**Searching crystals that contain phosphorus for a chosen maximum zone-centre phonon frequency without LO shift**

The search is for one of 9 crystals that contain phosphorus with a maximum zone-centre phonon frequency without LO shift of 367.4 cm⁻¹, give or take 10.0 cm⁻¹. Each candidate is calculated in turn with PBEsol+D3(BJ) in GPAW. What we already know is the mean atomic mass of each crystal:

| candidate | structure | mean atomic mass (u) |
|---|---|---|
| AlTlAsP | R3m | 84.3 |
| Al2GaP3 | P3m1 | 36.1 |
| AlInAsP | R3m | 61.9 |
| GaBP2 | R3m | 35.6 |
| AlP | zinc blende | 29.0 |
| Al2InBP4 | P3m1 | 37.9 |
| In2AsP | P-4m2 | 83.9 |
| Al2AsP | Pmn2_1 | 40.0 |
| Al2AsP | P-4m2 | 40.0 |

Among crystals that contain phosphorus, a higher mean atomic mass has mostly gone together with a lower maximum zone-centre phonon frequency without LO shift in earlier results. That helps decide which candidate to try.

We start with AlP, which comes out at 447.1 cm⁻¹. The value lies above the target. A crystal with a higher mean atomic mass should help, so Al2AsP (Pmn2_1) (40.0 u) is next, giving 440.2 cm⁻¹. The result is above the target, so we turn to a crystal with a higher mean atomic mass, namely In2AsP (83.9 u), which gives 311.3 cm⁻¹. On a straight line through the last two results, the target falls at a mean atomic mass of about 64.8 u. So we try AlInAsP, the closest one left at 61.9 u, and get 429.8 cm⁻¹. So the search closes without a find. To reach the target of 367.4 cm⁻¹, the guiding rule and the numbers gathered so far call for a mean atomic mass between 61.9 u and 83.9 u. None of the candidates left to try sits there, and the nearest value we saw was 311.3 cm⁻¹, for In2AsP.